## Screening crystals of three elements for a wanted Fermi velocity

Which of these 12 crystals of three elements has a Fermi velocity of 3.1 ×10⁵ m/s, give or take 0.3 ×10⁵ m/s? We go through them one by one, computing the Fermi velocity with PBE in GPAW. Each candidate's volume per atom is already known from earlier calculations, and the table below lists them:

```
candidate  structure  volume per atom (Å³)
BaPbP          P-6m2                32.838
LiCdAg2      Heusler                17.970
NiPtRu2         P3m1                13.665
AlCuAg          P3m1                15.283
AlCo2Ag      Heusler                13.160
Au2PdSn        F-43m                18.592
Co2NiRh         Pmm2                11.940
Ti2RuMo         P2/m                15.321
K2InTl         F-43m                33.962
AlInTe2         R-3m                28.975
VCo2Pb       Heusler                14.357
TaWGe2        P4/mmm                17.665
```

Earlier results for crystals of three elements show that a larger volume per atom mostly goes with a higher Fermi velocity, and we use that to pick the next candidate.

We start with AlInTe2, and its Fermi velocity comes out as 6.8 ×10⁵ m/s. We're above the target, so we pick Au2PdSn, whose volume per atom of 18.592 Å³ is smaller. That gives 8.8 ×10⁵ m/s. The result for Au2PdSn moved away from the target, against the rule of thumb, so the volume per atom isn't the whole story. Still, the search goes on. We're above the target, so we pick Co2NiRh, whose volume per atom of 11.940 Å³ is smaller. That gives 2.7 ×10⁵ m/s. A straight line through the last two results puts the target at a volume per atom of about 12.376 Å³. Among the candidates left, AlCo2Ag comes nearest with 13.160 Å³, and it gives 2.4 ×10⁵ m/s. Contrary to the rule of thumb, AlCo2Ag ends up further from the target. Clearly more than the volume per atom matters, but the search continues. Since that is too low, AlCuAg, with a larger volume per atom of 15.283 Å³, is next. Result: 9.4 ×10⁵ m/s. Drawing a straight line through the last two points, the target should sit near a volume per atom of 13.372 Å³. The closest remaining candidate is NiPtRu2, at 13.665 Å³, which gives 3.1 ×10⁵ m/s. That matches the target of 3.1 ×10⁵ m/s, so this is the crystal the search was after.